Strain along [0001] under uniaxial stress required for a target mean nearest-neighbour distance in In3NiPd (P3m1)

Calculations with PET-OMAD-S in UPET 0.3.1 were used to find the strain along [0001] under uniaxial stress at which the mean nearest-neighbour distance of In3NiPd (P3m1) came to 2.653 Å, to within 0.002 Å. Runs were available for -1.5, -0.75, 0, +0.75 and +1.5 %, and only for these.

At +1.5 %, the starting point, the result was 2.695 Å. The value so far was too high. Because stretching a crystal usually moves its atoms apart, the next run used 0 %, which gave 2.676 Å. The straight line through the last two points crossed the target at about -1.82 %. At -1.5 %, the nearest setting, the result was 2.654 Å. That met the target: at -1.5 %, the result was 2.654 Å, after three runs in all.

The table below lists each run described above, in chronological order.

| strain (%) | mean nearest-neighbour distance (Å) |
|---|---|
| 1.5 | 2.695 |
| 0 | 2.676 |
| -1.5 | 2.654 |